Which of the crystals that contain lead has the volume per atom we want?

There are 14 crystals that contain lead to choose from, and the target is a volume per atom of 12.269 Å³, within 0.800 Å³. Each candidate gets its own r2SCAN+rVV10 calculation in VASP 6.6.1. For every candidate, the mean atomic mass is known in advance, as follows.

```
candidate           structure  mean atomic mass (u)
PbTe                   P6_3mc                167.40
Ge3Sn2Pb4C3              P3m1                110.01
PbO                    Pmn2_1                111.60
ZnPb3O4                  P4mm                 93.87
Ge2Sn3Pb3C4              P3m1                 97.59
HfPbO3       cubic perovskite                 86.74
K8TiPbO8                   P1                 38.66
HgPbS2                   P3m1                117.98
PbTe                     Cmcm                167.40
PbTiO3                    R3m                 60.61
HfPbO3                    R3m                 86.74
BaPbAsCl                 Pmm2                113.73
PbSe                rock salt                143.09
SnPbF4                 P4/nmm                 66.98
```

Earlier results for crystals that contain lead show that those with a higher mean atomic mass mostly have a larger volume per atom as well, which helps guide the choice. To begin, HfPbO3 (cubic perovskite) is calculated. Its volume per atom is 13.875 Å³. Too high, then. Next is SnPbF4, whose mean atomic mass of 66.98 u is lower, and it yields 15.553 Å³. The result for SnPbF4 moved away from the target, against the rule of thumb, so mean atomic mass is not all that counts. The search goes on. Since the value is above the target, PbTiO3 follows, its mean atomic mass of 60.61 u being lower. It returns 12.269 Å³. This crystal fits, and the search ends here.